ZnS (zinc blende): finding the biaxial strain in the (111) plane for a given band gap

Target: a band gap of 1.90 eV for ZnS (zinc blende), within 0.01 eV. Variable: biaxial strain in the (111) plane. Method: PBE in VASP. The calculations can be done at -2, -1, 0, +1 and +2 % and at no other setting.

First run: 0 %, giving 2.01 eV.

A second run is needed to find the direction, since the value is too high. At −2 % it gives 2.05 eV.

The step went the wrong way. At +1 %, on the opposite side, the value is 1.90 eV.

The tolerance is met. The search stops here.